Searching crystals of space group Immm for a crystal with the Grüneisen parameter I need

The search covers 11 crystals of space group Immm, looking for a Grüneisen parameter of 1.067 within 0.040, and each candidate is calculated individually with PBEsol in Quantum ESPRESSO 7.5.

For each candidate, the formation energy is known from previous calculations and is shown below.

```
candidate  formation energy (eV/atom)
Ca5Se4S                         -2.08
CoW2B2                          -0.52
VPd2                            -0.31
Rb6TeSe2                        -1.03
Hf3SiO8                         -3.31
Cu2Pt                           -0.11
VPt2                            -0.58
SiSn3O8                         -1.93
NiCu2                            0.02
Mg5Se4S                         -1.30
Ba5Se4S                         -2.07
```

Among crystals of space group Immm, earlier results indicate that a higher formation energy usually goes with a larger Grüneisen parameter. That trend is used to guide the search. The first candidate is NiCu2, and its Grüneisen parameter comes out at 1.974. Being too high, this calls for a candidate with a formation energy that is lower. Ca5Se4S, at -2.08 eV/atom, gives 1.457. The result is too high, so a crystal whose formation energy is lower comes next. That is Hf3SiO8 (-3.31 eV/atom), which gives 1.106. That matches the target of 1.067, and the search ends after three runs.